**A survey of crystals of four elements for a chosen effective electron mass**

Out of 13 crystals of four elements, we look for a crystal whose effective electron mass comes to 1.364 mₑ, allowing 0.050 mₑ. Its effective electron mass is computed candidate by candidate with PBEsol in Quantum ESPRESSO.

Earlier calculations give the minimum direct gap of each candidate, and these values are listed in the table below.

```
candidate             minimum direct gap (eV)
SiGeAs2O (Cc)                             1.0
La3Ti2N3O4 (I-4m2)                        0.9
Zr2SiPbO8 (I-4m2)                         2.2
ZrHfGe2O6 (R3m)                           3.6
SiPbB2O6 (R-3)                            4.7
Al2Ga2P3Cl3 (C2)                          1.2
Li2HgGeO4 (C222_1)                        1.5
HfTi2Pb3O9 (Cmmm)                         2.1
Zn4AlInO7 (P6_3/mmc)                      1.3
Mg2Cd2SeS3 (P3m1)                         1.2
Ba3HfTi2O9 (P4/mmm)                       1.9
Al3Ga2Sb4As (Imm2)                        0.5
BaSrFeH6 (F-43m)                          1.2
```

Among crystals of four elements, a larger minimum direct gap has mostly gone together with a larger effective electron mass in earlier results, and the search uses this to decide which candidate to try.

The first candidate is Mg2Cd2SeS3, and its effective electron mass comes out as 0.169 mₑ.

Because the last value is too low, the next candidate should have a larger minimum direct gap. SiPbB2O6, at 4.7 eV, is chosen and yields 1.345 mₑ.

This crystal is therefore the one the search was looking for.